To see at which biaxial strain in the (0001) plane SiSn (P6_3mc) attains a maximum zone-centre phonon frequency without LO shift of 368.87 cm⁻¹, within 0.50 cm⁻¹, we run a sequence of calculations with GFN1-xTB in tblite. The calculations are limited to a fixed set of settings, namely -1.5, -1, -0.5 and 0 %, and no values in between are available.

The first calculation is done at 0 %. It gives 358.92 cm⁻¹.

The first run used a setting at one end of the available range, and its value came out too low. Only settings on one side remain, so the next run uses -1 %. It gives 366.22 cm⁻¹.

If we draw a straight line through the last two points, it meets the target near -1.36 %. We take -1.5 %, the closest setting we have, and obtain 368.69 cm⁻¹.

This result is within the tolerance, so the search is finished.